**Choosing the biaxial strain in the (0001) plane for a wanted band gap of SiC (wurtzite)**

The band gap of SiC (wurtzite) should come to 2.29 eV, within 0.02 eV. Runs with PBE in GPAW 26.7.0 search for the biaxial strain in the (0001) plane that gives it. Calculations can be done at -1.5, -0.75, 0, +0.75 and +1.5 % and at no other settings.

Starting at +1.5 % gives 2.44 eV.

Because the first run already sits at the end of the available range and its result is too high, the search continues on the one remaining side with 0 %, which yields 2.30 eV.

With this result inside the tolerance, the search is complete.